# The effective hole mass of WSnO5 (Pmc2_1) as a function of strain along [001] under uniaxial stress

Calculations with PBEsol, performed in SIESTA, are used to determine the strain along [001] under uniaxial stress at which the effective hole mass of WSnO5 (Pmc2_1) equals 4.820 mₑ to within 0.030 mₑ. Prior to these calculations, all structures were relaxed with r2SCAN. Within this study, a crystal can be evaluated at -2, -1, 0, +1 and +2 % only.

A first calculation is made at 0 % and returns 4.481 mₑ. The value is too low. Since one run alone does not indicate the direction, a further calculation is performed at −1 %. It yields 4.342 mₑ.

Drawing a straight line through the two most recent points, one expects the target at roughly +2.4 %. The run at +2 %, the nearest available setting, gives 4.828 mₑ. With this result inside the tolerance, the search is complete after three runs.

All runs of this study are tabulated below in the order of their execution.

| strain (%) | hole mass (mₑ) |
|---|---|
| 0 | 4.481 |
| −1 | 4.342 |
| 2 | 4.828 |